To find the pressure that brings the mean nearest-neighbour distance of NbVSiN (R3m) to 2.2040 Å within 0.0010 Å, runs with PET-OMat-S in UPET 0.3.1 are made at several settings. Runs could be performed at 0, 1.5, 3, 4.5 and 6 GPa and at no other settings.

At 6 GPa, the first run yields 2.1944 Å. Here the value was too low, and pressure usually brings the atoms closer together. The next setting chosen on that basis was 4.5 GPa, giving 2.1990 Å. By a linear estimate from the last two runs, the target lies at about 2.9 GPa. At 3 GPa, the nearest setting available, the value is 2.2039 Å. Since this is within the tolerance of the target value, the search was complete after three runs.